# Locating a crystal with a given work function among films that contain germanium

Which of 8 films that contain germanium has a work function of 3.679 eV, to within 0.040 eV? The work function is calculated for one candidate at a time, with PBE in GPAW 26.7.0.

From previous calculations we already know the mean nearest-neighbour distance of each candidate. These values are collected in the following table.

| candidate | crystal structure | film | mean nearest-neighbour distance (Å) |
|---|---|---|---|
| TiGe2(001) | Fddd | 11.0 Å | 2.6401 |
| TiVSi3Ge(100) | C2 | 6.3 Å | 2.5216 |
| LiInAgGe(110) | – | 9 Å, In at the surface | 2.8502 |
| CeNi2SiGe(100) | I4mm | 4.1 Å | 2.3720 |
| SrRh2Ge2(101) | I4/mmm | 11.8 Å | 2.5861 |
| YGe(010) | Cmcm | 5.4 Å | 2.8878 |
| MoGeO4(010) | Cmmm | 6.7 Å | 1.8895 |
| TiPtSiGe(010) | Pmc2_1 | 6.5 Å | 2.4853 |

To guide the choice, we rely on earlier results for films that contain germanium: where the mean nearest-neighbour distance is larger, the work function is mostly smaller.

First, TiPtSiGe(010) is calculated, giving a work function of 4.749 eV.

Too high. A larger mean nearest-neighbour distance should help, so YGe(010) is next, with a mean nearest-neighbour distance of 2.8878 Å. It gives 2.664 eV.

From a straight line through the two most recent results, we need a mean nearest-neighbour distance of about 2.6919 Å. TiGe2(001), with 2.6401 Å, is the closest of the remaining candidates and gives 4.085 eV.

To bring the value down, we pick a crystal with a larger mean nearest-neighbour distance: LiInAgGe(110), at 2.8502 Å. This gives 3.672 eV.

That matches the target of 3.679 eV within the tolerance, and the search is complete after four runs.